## Screening crystals of space group Cc for a target band gap

Among 12 crystals of space group Cc, one with a band gap of 1.989 eV, within 0.100 eV, is sought. Calculations use PBEsol in VASP, one candidate per run.

Mean atomic mass is already known for each candidate:

```
candidate  mean atomic mass (u)
NbVO5                        32
Mg2HfSiO6                    35
Ag2GeTe3                    112
Na4SnO3                      32
CdGeAsP                      73
Cd4SiS6                      61
AlGa2N3                      35
AlAgTeS                      74
Al2Te3                       87
AlAuAsBr                     95
MnFeP2                       43
ZnCd2Te3                    112
```

Among crystals of space group Cc, a higher mean atomic mass has mostly gone with a smaller band gap in earlier results. The search uses this to choose candidates. Starting with CdGeAsP, the calculated band gap is 0.228 eV. The result is below target. Next is NbVO5, with a lower mean atomic mass of 32 u, giving 1.986 eV. The target is met within the tolerance, and this crystal ends the search.